### Finding the biaxial strain in the (100) plane that gives a target in-plane stress for Si3GeO8 (C2/m)

Question: at what biaxial strain in the (100) plane does the in-plane stress of Si3GeO8 (C2/m) reach -1.82 GPa, within 0.40 GPa? I answered this with CHGNet 0.3.0 calculations in the chgnet package. The setting can only take the values -1, -0.5, +0.5 and +1 %.

I began at -1 % and got -3.95 GPa.

Current result: too low. More stretching needs more tensile stress, so the correction points one way, and -0.5 % is the next run. It gives -2.10 GPa.

This meets the target within the tolerance. Total: two runs.